## The biaxial strain in the (100) plane at which K3Cd2Cl7 (I4/mmm) reaches the target density

The aim is to find the biaxial strain in the (100) plane at which K3Cd2Cl7 (I4/mmm) has a density of 2.71 g/cm³, to within 0.01 g/cm³. Each run uses PBE in VASP. The accessible settings are limited to -2.25, -1.5, -0.75 and 0 %.

At -2.25 %, the starting point, the result is 2.79 g/cm³.

So far the result is too high. It is known that stretching a crystal usually lowers its density. The search therefore moves to -1.5 %, which gives 2.76 g/cm³.

A linear estimate from the last two results puts the target near -0.25 %. The closest setting available, 0 %, gives 2.71 g/cm³.

This is within the tolerance, and the search ends.